Which biaxial strain in the (001) plane gives ScTaPb2O6 (Amm2) a density of 8.61 g/cm³, within 0.02 g/cm³? Runs with PET-OMat-S in UPET are carried out until this is settled. Each run must use one of the following settings: -2, -1, 0, +1 and +2 %.

At -1 %, the calculation yields 8.70 g/cm³.

Because the current value is too high and stretching a crystal usually lowers its density, the setting is moved accordingly. The run at 0 % gives 8.60 g/cm³.

Since this is within the tolerance, the search is complete.